Adjusting strain along [001] under uniaxial stress to set the phonon-limited hole mobility at 300 K of AlP (zinc blende)

Target: a phonon-limited hole mobility at 300 K of 97.94 cm²/(V s) (tolerance 3.00 cm²/(V s)) for AlP (zinc blende), adjusted through the strain along [001] under uniaxial stress. Method: PBEsol, Quantum ESPRESSO. The mobility also draws on other calculations: HSE06 bands from VASP, and GGA electron–phonon couplings from Quantum ESPRESSO. The computed settings are restricted to 0, +0.8, +1.6 and +2.4 %.

The initial calculation at +1.6 % yields 134.54 cm²/(V s). The value is too high. To determine the direction of change, a second run at +0.8 % was made, which gives 109.97 cm²/(V s). The value approached the target but did not reach it. The next run, at 0 %, yields 96.74 cm²/(V s). This value lies within the tolerance of the target, and the search stops here.